A target density sought across crystals that contain chlorine

Out of 10 crystals that contain chlorine, the search looks for one with a density of 3.8 g/cm³ ± 0.1 g/cm³. Each candidate is calculated in turn with MACE-MPA-0 in MACE.

The following table gives the known mean atomic mass for all candidates.

```
candidate             mean atomic mass (u)
Cu2AsCl (P3m1)                          59
KNbNCl (P-6m2)                          45
LiGaPdCl6 (P-31c)                       44
Na2PClO8 (P3)                           20
AlCdS2Cl (P2/m)                         48
Sr2TlAsCl2 (P-6m2)                      88
Ca3Cu2Cl2O4 (I4/mmm)                    35
Cs2GaAgCl6 (P-3m1)                      66
CdHgPCl (P3m1)                          95
Ba2NiI2Cl4 (I4/mmm)                     81
```

The search draws on a tendency seen in earlier results for crystals that contain chlorine, where those with a higher mean atomic mass mostly also have a higher density. Calculated first, KNbNCl has a density of 4.5 g/cm³. To bring the result down, a crystal with a lower mean atomic mass is chosen, namely Ca3Cu2Cl2O4 at 35 u, and it yields 3.9 g/cm³. With this result the target of 3.8 g/cm³ is met within the tolerance, and this crystal is therefore the answer.